What biaxial strain in the (001) plane brings the volume per atom of V3Co4NiSi4 (Pm) to 11.610 Å³? We accept anything within 0.020 Å³ and find it with PET-OMat-S calculations in UPET. The list of possible settings is short: -2.4, -1.6, -0.8 and 0 %. Nothing outside that list can be run.

At 0 %, our first calculation comes out at 11.909 Å³. Here the physics tells us where to go: stretching a crystal usually gives it more volume. Our value is too high, so we step to −0.8 % and get 11.806 Å³. A straight line through the two most recent points crosses the target at about −2.32 %. Running at the nearest setting, −2.4 %, gives 11.606 Å³. That is within the tolerance, and the search stops after three runs.